Among 12 crystals that contain yttrium, we look for a formation energy of -0.85 eV/atom, within 0.05 eV/atom, and run LDA in Quantum ESPRESSO 7.5 on one candidate at a time.

Each candidate already has a calculated mean nearest-neighbour distance, shown in the table.

```
candidate         structure  mean nearest-neighbour distance (Å)
Y2ScGaN4                R3m                                2.267
YPb3S4                Pm-3m                                2.879
YScGaN3                Imm2                                2.173
YAlO3      cubic perovskite                                1.974
YInCu4                F-43m                                2.623
Y6InPbC2             P4/mmm                                2.602
YGe                    Cmcm                                2.768
Y2Ni2SiTe               R3m                                2.558
YTaS4                  P2/c                                2.422
YSc2AlN4                R3m                                2.196
YInPd2              Heusler                                2.866
YSc2AlN4               Pmmm                                2.154
```

Earlier results for crystals that contain yttrium show that those with a larger mean nearest-neighbour distance mostly have a higher formation energy. This guides the choice of candidates.

1. For Y6InPbC2, the first candidate, we obtain a formation energy of -0.65 eV/atom.
2. Too high. The next candidate, Y2Ni2SiTe, has a smaller mean nearest-neighbour distance (2.558 Å) and yields -0.86 eV/atom.

It is the crystal the search is after, so no further candidate is checked.